Target: a minimum direct gap of 1.05 eV, within 0.08 eV, among 10 crystals of four elements. Calculations are r2SCAN+rVV10 in VASP 6.6.1, one candidate per run. The table below gives the mean atomic mass of each candidate, which I already had.

| candidate | mean atomic mass (u) |
|---|---|
| GeSnTeSe (P-6m2) | 99.48 |
| MgZrGe2O5 (P3m1) | 37.86 |
| GeBi2Sb2Te7 (P3m1) | 135.61 |
| ZnCdSeS (P3m1) | 72.21 |
| LaNbPb2O6 (Pmm2) | 74.22 |
| ZrTiPb2O6 (Fm-3m) | 64.95 |
| ScGeSbSe4 (R3m) | 79.32 |
| GaIn3Se3S (P3m1) | 85.39 |
| GeBi2Sb2Se7 (P3m1) | 107.24 |
| GeBi2Sb2S7 (P3m1) | 79.88 |

I go by a trend among crystals of four elements: a higher mean atomic mass usually comes with a smaller minimum direct gap.

Starting with LaNbPb2O6, I get a minimum direct gap of 2.29 eV. That is too high, so next is a crystal with a higher mean atomic mass: GeBi2Sb2Se7, at 107.24 u. It gives 0.40 eV. The linear estimate from the last two results is a mean atomic mass of about 95.88 u. The closest remaining candidate is GeSnTeSe, at 99.48 u, which gives 1.02 eV. That matches 1.05 eV within tolerance, so I have my crystal.